Task: find the biaxial strain in the (0001) plane at which the minimum direct gap of MgAl2O4 (R3m) reaches 5.730 eV, within 0.004 eV. Calculations with LAK in VASP. Runs are available only at -1.5, -1, -0.5 and 0 %.

Run 1, at 0 %: 5.696 eV.

Result of the first run is below the target. That run already sat at the limit of the range, so the search can only move one way. -1 % gives 5.760 eV.

Estimate by straight line: -0.53 %. Next run at -0.5 %: 5.731 eV.

This is within the tolerance around the target of 5.730 eV, so the search ends here after three runs.